**GeC (rock salt): tuning the volume per atom through the biaxial strain in the (001) plane**

The task is to find the biaxial strain in the (001) plane that brings the volume per atom of GeC (rock salt) to 9.92 Å³, within 0.04 Å³. Each run is a calculation with PBEsol in GPAW 26.7.0. Runs are possible at -3, -1.5, 0, +1.5 and +3 %, and at no other setting.

The search starts at 0 %, which gives 10.24 Å³.

So far the result is too high. It is known that stretching a crystal usually gives it more volume. The search therefore moves to −3 %. The value there is 9.93 Å³.

This is within the tolerance. No further run is needed.